Selecting one of the crystals of three elements by its bulk modulus

In this exercise, the bulk modulus of 13 crystals of three elements is calculated candidate by candidate with PET-MAD-S 1.6 in UPET 0.3.1, until one is found at 246.8 GPa within 8.0 GPa.

The volume per atom of each candidate is known from earlier calculations and is listed in the following table.

```json
[
  {"candidate": "ScTi2N3", "structure": "Immm", "volume per atom (Å³)": 10.083},
  {"candidate": "La3Pt3Sb4", "structure": "I-43d", "volume per atom (Å³)": 25.165},
  {"candidate": "Si4CN3", "structure": "Cmmm", "volume per atom (Å³)": 8.975},
  {"candidate": "AlIrMo6", "structure": "Pm-3", "volume per atom (Å³)": 15.215},
  {"candidate": "CsW2N6", "structure": "Fd-3m", "volume per atom (Å³)": 17.701},
  {"candidate": "Nb2W2Mo", "structure": "C2/m", "volume per atom (Å³)": 16.691},
  {"candidate": "VMoN2", "structure": "Imm2", "volume per atom (Å³)": 9.327},
  {"candidate": "Cd2SbI", "structure": "P4/mmm", "volume per atom (Å³)": 29.063},
  {"candidate": "Zr3Si3N8", "structure": "R-3m", "volume per atom (Å³)": 11.059},
  {"candidate": "Rb3BrCl2", "structure": "P-6m2", "volume per atom (Å³)": 37.659},
  {"candidate": "Ca2NF", "structure": "P-3m1", "volume per atom (Å³)": 15.574},
  {"candidate": "GaAlSb2", "structure": "P3m1", "volume per atom (Å³)": 29.230},
  {"candidate": "V6BiSb3", "structure": "R3m", "volume per atom (Å³)": 18.041}
]
```

Among crystals of three elements, a larger volume per atom has mostly gone together with a lower bulk modulus in earlier results. We use this tendency to choose among the candidates.

The first calculation, for Nb2W2Mo, yields a bulk modulus of 172.9 GPa. The result falls short of the target. We therefore turn to VMoN2, whose volume per atom is smaller at 9.327 Å³, and obtain 278.0 GPa. From a linear estimate based on the last two results, the target should lie at a volume per atom of about 11.513 Å³. The nearest candidate left is Zr3Si3N8 (11.059 Å³), which gives 246.4 GPa. The value is within the tolerance of the target, and this crystal is the one sought.